Here the question is which of 8 crystals of four elements reaches a minimum optical phonon frequency of 126.2 cm⁻¹, give or take 4.0 cm⁻¹. The minimum optical phonon frequency is computed for one candidate at a time, with PET-OMat-S+D3(BJ) in UPET.

From earlier calculations we already know the bulk modulus of every candidate, as the following table shows.

| candidate | structure | bulk modulus (GPa) |
|---|---|---|
| W3MoTe4Se4 | Pmm2 | 51.63 |
| CsNaPb2Br6 | P4/mmm | 19.16 |
| Mg3HgSeS3 | Pm | 55.35 |
| Cu2WSe2S2 | P2 | 34.29 |
| Li2ZrSO6 | R3 | 153.77 |
| MgZn3Be2Se6 | P31m | 65.18 |
| YAlInN3 | P2_1 | 141.79 |
| Cs4CdAsP | R3m | 13.02 |

We can use a trend from earlier results for crystals of four elements: those with a higher bulk modulus mostly show a higher minimum optical phonon frequency.

First, CsNaPb2Br6 is calculated, with a result of 14.6 cm⁻¹. The result is too low. Going to a higher bulk modulus leads us to YAlInN3 (bulk modulus 141.79 GPa), with a result of 112.5 cm⁻¹. We next take Li2ZrSO6, whose bulk modulus of 153.77 GPa is closest to the linear estimate of 158.95 GPa from the last two results. It gives 164.5 cm⁻¹. After three runs, we stop the search without having found the crystal we were looking for. The rule we followed, together with the values obtained so far, places the wanted bulk modulus between 141.79 GPa and 153.77 GPa. No candidate left on the list lies in that interval. The nearest value we obtained was 112.5 cm⁻¹, for YAlInN3.